# Screening crystals of space group Cm for a target mean nearest-neighbour distance

Question: which of 12 crystals of space group Cm has a mean nearest-neighbour distance of 2.419 Å, within 0.010 Å? The mean nearest-neighbour distance is calculated for one candidate at a time with r2SCAN+D3(BJ) in VASP. Each candidate's mean atomic mass is available beforehand, as listed here.

| candidate | mean atomic mass (u) |
|---|---|
| ReW2S6 | 82.9 |
| BiP5 | 60.6 |
| ZrHfTeSeS2 | 90.1 |
| HfPt2TeSe3S2 | 110.8 |
| W4SeS7 | 86.6 |
| ScSb3Te2Se4 | 98.1 |
| Zr2SeS3 | 59.6 |
| SbP5 | 46.1 |
| Ga3Tl3TeSe5 | 112.1 |
| AsP5 | 38.3 |
| TaWMo2S8 | 67.8 |
| Ta2ReMoS8 | 75.0 |

For crystals of space group Cm, earlier results link a higher mean atomic mass to a larger mean nearest-neighbour distance in most cases. The choice of candidates follows that trend.

Starting with AsP5 gives a mean nearest-neighbour distance of 2.245 Å. The value is below target. A higher mean atomic mass should help, so TaWMo2S8 (mean atomic mass 67.8 u) was run next and gives 2.405 Å. Drawing a straight line through the last two points places the target near a mean atomic mass of 70.4 u. Ta2ReMoS8 (75.0 u) is nearest among those left and gives 2.412 Å. That matches the target of 2.419 Å, and the search ends after three runs.